Runs with PBEsol in VASP were made to find the biaxial strain in the (001) plane at which Ti3NbSi4 (Pmmm) had a volume per atom of 14.644 Å³, within 0.030 Å³. Calculations could be carried out only at -2.4, -1.2, 0, +1.2 and +2.4 %.

At 0 %, the first run gave 14.477 Å³. At this point the result was too low. It is known that stretching a crystal usually gives it more volume. The search therefore moved to +1.2 %, which gave 14.651 Å³. This value was accepted as within the tolerance, which ended the search. Interpolated between the runs, the setting for exactly 14.644 Å³ was about +1.15 %.